Among 13 crystals that contain silicon, one with an elastic constant C33 of 152.2 GPa, within 7.0 GPa, is sought. The elastic constant C33 is calculated for one candidate at a time at the PET-OMAD-S level with UPET.

The mean nearest-neighbour distance of each candidate, as known from earlier calculations, is listed in the following table.

\begin{tabular}{lrr}
\hline
candidate & structure & mean nearest-neighbour distance (Å) \\
\hline
CaCu2SiTe4 & I-42m & 2.610 \\
HfRhSiP & P4/nmm & 2.540 \\
Si3Ge3N8 & P3 & 1.762 \\
SiO2 & I-42d & 1.621 \\
CaAl2Si2 & P-3m1 & 2.600 \\
La2Sc2SiPb & I4mm & 3.002 \\
Ba3Si2 & P4\_32\_12 & 2.974 \\
SrPt2Si & P6\_222 & 2.548 \\
Si3Ge3PbC & P3m1 & 2.250 \\
CdCu2SiSe4 & I-4 & 2.376 \\
Si2Ge3Sn2C & R3m & 2.275 \\
HfSiSe & P4/nmm & 2.662 \\
SiSn2Pb5 & R3m & 2.817 \\
\hline
\end{tabular}

In previous results for crystals that contain silicon, the mean nearest-neighbour distance and the elastic constant C33 tend to move in opposite directions, so a larger mean nearest-neighbour distance is taken to indicate a lower elastic constant C33 when candidates are selected.

1. Calculation of the first candidate, Ba3Si2, gives 60.2 GPa.
2. The result lies below the target, and the next candidate is therefore HfRhSiP, whose mean nearest-neighbour distance is smaller at 2.540 Å. A value of 229.6 GPa is obtained.
3. Taking a straight line through the preceding two results, a mean nearest-neighbour distance near 2.738 Å is predicted. Among the remaining crystals, HfSiSe (2.662 Å) is nearest and yields 148.2 GPa.

The target of 152.2 GPa is thus met by this crystal, and no further candidates were examined.